**Searching crystals of space group P-6m2 for a given minimum direct gap**

Which of 10 crystals of space group P-6m2 has a minimum direct gap of 1.5 eV, within 0.1 eV? The minimum direct gap is calculated for one candidate at a time, with PBEsol in VASP. Earlier calculations give the mean nearest-neighbour distance for every candidate, as shown in the table.

| candidate | mean nearest-neighbour distance (Å) |
|---|---|
| Mg3Te2Se | 2.871 |
| ScAlBi2O6 | 2.045 |
| CdZnS2 | 2.424 |
| MgPbSeS | 2.798 |
| Y2ScAlO6 | 2.009 |
| KSr2AsBr2 | 3.171 |
| TiSiO4 | 1.666 |
| ScZn2Se3F | 2.486 |
| SrLiAs | 2.781 |
| RbSr2AsBr2 | 3.214 |

For crystals of space group P-6m2, earlier results suggest that the mean nearest-neighbour distance and the minimum direct gap tend to move in opposite directions. Candidates with a larger mean nearest-neighbour distance are therefore expected to have a smaller minimum direct gap.

We start with TiSiO4, which gives 3.9 eV. To bring the value down, the search moves to a larger mean nearest-neighbour distance. With 2.781 Å, SrLiAs is chosen, and it gives 0.8 eV. A linear estimate from the last two results places the target near a mean nearest-neighbour distance of 2.529 Å. The closest remaining candidate is ScZn2Se3F (2.486 Å), which yields 1.2 eV. Next comes CdZnS2, whose mean nearest-neighbour distance of 2.424 Å is closest to the linear estimate of 2.265 Å. Its result is 0.8 eV. The result for CdZnS2 moved away from the target, against the rule of thumb, so the mean nearest-neighbour distance does not account for everything. The search goes on. To bring the value up, the search moves to a smaller mean nearest-neighbour distance. With 2.045 Å, ScAlBi2O6 is chosen, and it gives 1.5 eV. That matches the target of 1.5 eV, so this is the crystal that was sought.